Screening of crystals of three elements for a target mean nearest-neighbour distance

Calculations with vdW-DF3-opt1 in Quantum ESPRESSO were performed for one candidate at a time, to identify which of 12 crystals of three elements has a mean nearest-neighbour distance of 2.952 Å within 0.030 Å. The following table lists the known mean atomic mass of each candidate.

| candidate | mean atomic mass (u) |
|---|---|
| Ta2PdO6 (P4_2/mnm) | 62.7 |
| W4Si7Ge (Imm2) | 83.7 |
| Zr2Nb4C3 (P-3m1) | 65.6 |
| Ge2Sb2Te5 (P-3m1) | 114.1 |
| Cu3SbSe4 (I-42m) | 78.5 |
| MoSiGe (P3_212) | 65.6 |
| Al2CuRu3 (P4/mmm) | 70.1 |
| SrTl2O2 (R-3m) | 105.7 |
| SrCu2O3 (Cmmm) | 43.8 |
| GeSb2Se4 (I-4m2) | 90.3 |
| PTeI (P3m1) | 95.2 |
| ZrCoGe2 (P4/nmm) | 73.9 |

The choice of candidates relied on earlier results for crystals of three elements, in which the mean nearest-neighbour distance is mostly larger where the mean atomic mass is higher. The first candidate is PTeI, with a mean nearest-neighbour distance of 2.796 Å. Too low. Moving to a higher mean atomic mass, the next candidate is SrTl2O2 (105.7 u), which yields 2.540 Å. Against the rule of thumb, SrTl2O2 lies further from the target. Other factors than the mean atomic mass evidently matter. The search continues. To raise the result, a candidate with a higher mean atomic mass was selected: Ge2Sb2Te5, with 114.1 u. It gives 2.942 Å. This crystal meets the criterion, and the search stops here.